### Electron affinity among films that contain tellurium

In this part we want to find which of 11 films that contain tellurium has an electron affinity of 4.46 eV, within 0.05 eV. The electron affinity is calculated for one candidate at a time with HSEsol in VASP 6.6.1. The structures we used were relaxed beforehand with a different method, r2SCAN. Earlier calculations give us the band gap of each candidate, listed in the following table.

```
candidate          crystal structure    film  band gap (eV)
Cd5Te4S(11-20)                   R3m   9.0 Å            2.1
MgTe(001)                  rock salt  14.9 Å            1.1
Cd5TeSe2S2(100)                I-4m2   4.3 Å            2.4
Sc2GeTe4(100)                  I-4m2   5.8 Å            1.4
Cd2Hg3Te3Se2(010)                 Cm   9.2 Å            1.5
Zn5TeSeS3(010)                  Imm2   7.9 Å            2.4
ZnHg2Te3(010)                   Imm2  20.6 Å            0.9
HgCdTe2(11-20)                  P3m1   4.6 Å            2.6
ZnHgTeSe(11-20)                  R3m   6.5 Å            1.7
GeSn2Te2Se(11-20)               P3m1   8.5 Å            1.1
Pb2TeS(11-20)                   R-3m   6.7 Å            0.2
```

Among films that contain tellurium, earlier results show that a smaller electron affinity is mostly found where the band gap is larger. This guided our choice. We started with MgTe(001), which gives 4.37 eV. This is too low, so next we tried a crystal with a smaller band gap: ZnHg2Te3(010), whose band gap is 0.9 eV. It gives 4.49 eV. This crystal fits the target of 4.46 eV, and the search ends after two runs.